Candidates are 8 crystals of space group P-1. Want band gap at 1.601 eV, within 0.050 eV. LDA in VASP 6.6.1, one at a time. Relaxation was done separately, with rVV10. Mean atomic mass for all candidates, known beforehand:

```
candidate     mean atomic mass (u)
H11C23S2O2F5                 11.13
PdPtS4O10                    36.86
In2SiS3                      58.98
PdPtTe4O10                   60.74
PdPtSe4O10                   48.59
H12C20S                       8.62
H9C11O                        7.49
V2O5                         25.98
```

We pick using a trend seen before in crystals of space group P-1. Those with a higher mean atomic mass mostly have a smaller band gap. The trend is not assumed beyond crystals of space group P-1.

1. PdPtS4O10 first. Result: 0.358 eV.
2. This is below the target, so a crystal with a lower mean atomic mass is next: H9C11O, with 7.49 u. It gives 1.891 eV.
3. Linear estimate for mean atomic mass: 13.05 u. H11C23S2O2F5 is closest among those left, with 11.13 u. Value 1.570 eV.

The crystal we looked for is found. The search ends.